### Finding the biaxial strain in the (0001) plane at which AlSb (wurtzite) has the desired minimum direct gap

Runs with PBE+D4 in CP2K were used to locate the biaxial strain in the (0001) plane at which the minimum direct gap of AlSb (wurtzite) equals 0.96 eV to within 0.03 eV. Runs are restricted to the following settings: -2.4, -1.2, 0, +1.2 and +2.4 %.

The first run, at -1.2 %, gives 1.20 eV. The result lies above the target, so a second point is needed to find the direction. At +1.2 % the value is 0.86 eV. The straight line through the two most recent points crosses the target at about +0.5 %. Running at 0 %, the nearest option, gives 1.03 eV. The search ends without a match. The results for 0 % and +1.2 %, which are adjacent settings, bracket 0.96 eV, yet both miss the tolerance. Best is 0 % with 1.03 eV, and interpolating linearly gives about +0.5 %.